We want to know at which strain along [010] under uniaxial stress the mean nearest-neighbour distance of LiZnSb (P6_3mc) comes to 2.675 Å, give or take 0.001 Å. The calculations were done with LDA in GPAW 26.7.0. I should say that runs are possible at -2.4, -1.2, 0, +1.2 and +2.4 % and at nothing in between.

The first setting tried was 0 %, and it gave 2.668 Å. Up to now the value is too low. It is known that stretching a crystal usually moves its atoms apart. Following that, the search moves on to +1.2 %, where the result is 2.671 Å. The linear estimate from the two latest runs is about +2.8 %. At +2.4 %, the nearest setting available, the result was 2.675 Å. This result is close enough to 2.675 Å, so no further runs are needed. The search took three runs in total.